**A search among films with (110) faces that contain oxygen for a given minimum direct gap**

To identify which of 12 films with (110) faces that contain oxygen has a minimum direct gap of 1.2 eV, within 0.1 eV, candidates are calculated singly with PBEsol in the unnamed plane-wave code. For each candidate, the mean nearest-neighbour distance from previous calculations is given in the table below.

| candidate | crystal structure | film | mean nearest-neighbour distance (Å) |
|---|---|---|---|
| LaNbO4(110) | C2/c | 9.8 Å | 1.96 |
| Sr2HfSiO6(110) | Fm-3m | 10.9 Å | 1.96 |
| Ti3Pb2O8(110) | C2/m | 16.0 Å | 1.96 |
| Ca3CdO4(110) | P4/mmm | 4.8 Å | 2.30 |
| K2O(110) | antifluorite | 11.2 Å | 2.67 |
| LaSO(110) | Cmce | 13.4 Å | 2.23 |
| TaBO4(110) | I4_1/amd | 13.2 Å | 1.57 |
| BSbO4(110) | I4_1/amd | 6.7 Å | 1.60 |
| ZrTiO4(110) | C2/m | 11.0 Å | 1.88 |
| Mg2V2O7(110) | C2/m | 5.0 Å | 1.76 |
| Lu2Si2O7(110) | C2/m | 5.3 Å | 1.73 |
| SnO2(110) | Pbcn | 11.0 Å | 2.02 |

In earlier results for films with (110) faces that contain oxygen, the minimum direct gap is mostly smaller when the mean nearest-neighbour distance is larger. This relation is used to select the next candidate.

First, BSbO4(110) is calculated. Its minimum direct gap is 1.5 eV. The value lies above the target, so Lu2Si2O7(110), whose mean nearest-neighbour distance is larger at 1.73 Å, is calculated next. It gives 3.6 eV. Contrary to expectation, Lu2Si2O7(110) gave a result further from the target, so the mean nearest-neighbour distance is not the sole determinant. The search proceeds. Since the value exceeds the target, a crystal with a larger mean nearest-neighbour distance is chosen next. This is K2O(110), at 2.67 Å, which gives 1.3 eV. This lies inside the tolerance, which identifies this crystal as the one sought.